We want the uniaxial stress of Zr3HfO8 (P1) to be 6.838 GPa, within 0.600 GPa. The question is which strain along [001] under uniaxial stress gives this. Calculations with MACE-MPA-0+D3(BJ) in MACE answer it. Only the following settings can be computed: -3, -1.5, +1.5 and +3 %.

First, a run at −1.5 %. This gives −2.397 GPa. The value so far is too low. We know that more stretching needs more tensile stress. So the next setting is +3 %, on the side this points to. It gives 6.441 GPa. The target of 6.838 GPa is reached within the tolerance. The search ends after two runs.